The Debye temperature of CaS (rock salt) as a function of strain along [001] under uniaxial stress

For CaS (rock salt), the strain along [001] under uniaxial stress is sought at which the Debye temperature comes to 470 K, with a tolerance of 1 K. Each run uses PBEsol as implemented in Quantum ESPRESSO. The available runs are restricted to the settings -2, -1, 0, +1 and +2 %.

The first run, at 0 %, gives 464 K. The value is too low, but one run alone does not indicate the direction of change, so a second run follows at −1 %, giving 467 K. From the last two runs, a linear estimate puts the target at approximately −2.0 %. The next run is therefore at −2 %, the nearest setting available, and gives 470 K. With this result the target of 470 K is met within the tolerance, and the search ends.

For reference, the complete sequence of runs is tabulated below.

```
strain (%)  elastic Debye temperature (K)
0                                     464
−1                                    467
−2                                    470
```